## Matching a set electron affinity within films with (110) faces

Target: an electron affinity of 4.44 eV, give or take 0.06 eV. Candidates: 10 films with (110) faces. Method: PBEsol in CP2K, one crystal per run. The crystal structures were relaxed beforehand with PBE, a different method from the one used here. The table lists the band gap of every candidate, taken from earlier calculations.

| candidate | crystal structure | film | band gap (eV) |
|---|---|---|---|
| SiO2(110) | C222_1 | 4.4 Å | 5.308 |
| BN(110) | zinc blende | 12.8 Å | 2.402 |
| InAlN2(110) | I-42d | 8.4 Å | 0.812 |
| In2AsP(110) | I-42d | 12.9 Å | 0.679 |
| AgBiO2(110) | Pmc2_1 | 10.6 Å | 1.472 |
| InP(110) | zinc blende | 12.6 Å | 0.962 |
| CsH(110) | CsCl type | 5.4 Å | 2.250 |
| AgIO4(110) | I-42m | 11.1 Å | 0.506 |
| LiInTe2(110) | I-42d | 6.9 Å | 1.603 |
| MgZnCd2S2O2(110) | Amm2 | 8.7 Å | 1.169 |

In earlier results for films with (110) faces, band gap and electron affinity mostly move in opposite directions: a larger band gap, a smaller electron affinity. That tells us where to look.

Starting with AgIO4(110), we get an electron affinity of 6.35 eV. Too high. So next a crystal with a larger band gap: CsH(110), whose band gap is 2.250 eV. It gives 0.57 eV. Join the last two results with a straight line and the target falls at a band gap near 1.082 eV. We take MgZnCd2S2O2(110), with 1.169 eV, and get 4.43 eV. So this is the crystal we were looking for.